For VSi2 (P6_222), we seek the thickness of a film with (0001) faces giving a density of states near the Fermi level of 0.846 states/eV per atom, with a tolerance of 0.010 states/eV per atom, from PBE calculations carried out in GPAW. Calculations are available only at 6.4, 8.5, 10.6 and 12.7 Å.

We begin at 6.4 Å, which gives 1.113 states/eV per atom. At the extreme setting the first result was too high, which leaves settings on one side only. The next run, at 10.6 Å, gave 0.918 states/eV per atom. The last step moved in the right direction but not far enough, so the next run is at 12.7 Å, further on. It gives 0.847 states/eV per atom. The target of 0.846 states/eV per atom is thus met within the tolerance, and the search stops here.